On the dependence of the volume per atom of Hg6Te3SeS2 (P31m) on biaxial strain in the (10-10) plane

The question taken up next concerns Hg6Te3SeS2 (P31m): which biaxial strain in the (10-10) plane gives it a volume per atom of 29.408 Å³, to within 0.030 Å³? It is settled by calculations with Stillinger-Weber in LAMMPS 22 Jul 2025. Calculations are available at -2.25, -1.5, -0.75 and 0 % and at no other settings.

The search opens with a run at 0 %, which gives 29.625 Å³. With the current result too high, the next step follows from the fact that stretching a crystal usually gives it more volume. That step is −0.75 %, and its value is 29.419 Å³. Since this falls within the tolerance, the search is complete.